We looked for the biaxial strain in the (0001) plane at which the volume per atom of IrSn (NiAs type) comes to 19.77 Å³, give or take 0.04 Å³. All runs were done with r2SCAN in the unnamed plane-wave code. Runs exist for -1.6, -0.8, 0, +0.8 and +1.6 % and for no other settings.

The first run, at 0 %, gives 19.41 Å³. So far the result is too low. We know that stretching a crystal usually gives it more volume, so the search moves to +1.6 %. That run gives 19.78 Å³. It is within the tolerance, so the search is done after two runs. For exactly 19.77 Å³, interpolation between the runs suggests about +1.557 %.